We have 13 crystals that contain tungsten and want one whose formation energy is -1.646 eV/atom, give or take 0.090 eV/atom. We calculate the formation energy for one candidate after another with PBEsol in Quantum ESPRESSO. Earlier calculations already give the mean nearest-neighbour distance of each candidate, so we list them here.

```
candidate,mean nearest-neighbour distance (Å)
NbW2CN2 (Pm),2.0398
NbWO4 (Pmn2_1),1.9823
ReW3 (Pm-3n),2.5699
AlWMo (I4mm),2.6707
W4MoN5 (P-6m2),2.1692
Ti2WN3 (I4/mmm),2.0927
TiNi4W (C2/m),2.5223
VW2N3 (P-6m2),2.1254
ZnCuW2O8 (P2),1.8755
WAs (I4_1md),2.5459
Ta3W3N4 (P4mm),2.1691
IrW3O8 (Immm),1.9744
Sr2MgWO6 (I4/m),2.0673
```

We lean on a trend from earlier results. In crystals that contain tungsten, the ones with a larger mean nearest-neighbour distance mostly show a higher formation energy, and that tells us where to look. First up is TiNi4W. It comes out at -0.272 eV/atom. That lands too high. We choose VW2N3, which has a smaller mean nearest-neighbour distance of 2.1254 Å, and get -0.726 eV/atom. That is too high, so we pick a crystal with a smaller mean nearest-neighbour distance: ZnCuW2O8, at 1.8755 Å, which gives -1.781 eV/atom. The linear estimate from our last two results points to a mean nearest-neighbour distance of about 1.9075 Å. We take IrW3O8, nearest at 1.9744 Å, and get -1.662 eV/atom. That is the one we want, so we stop the search after four runs.